# Finding a target density for Mg4Te2SeS (Pm) by varying the share of Mg replaced by Zn

Using AM05 in SIESTA 5.4.2, we calculate the density of Mg4Te2SeS (Pm) at several settings of the share of Mg replaced by Zn, looking for the one that gives 3.77 g/cm³ within 0.10 g/cm³. Runs are available at 0, 25, 50, 75 and 100 % and at no other settings.

The first run, at 50 %, gives 4.18 g/cm³.
We are above the target, so we need a second point to see the trend. At 75 % we get 4.67 g/cm³.
The straight line through our last two points crosses the target near 29 %. Running at 25 %, the closest setting, gives 3.71 g/cm³.
That is within the tolerance, and no further runs are needed.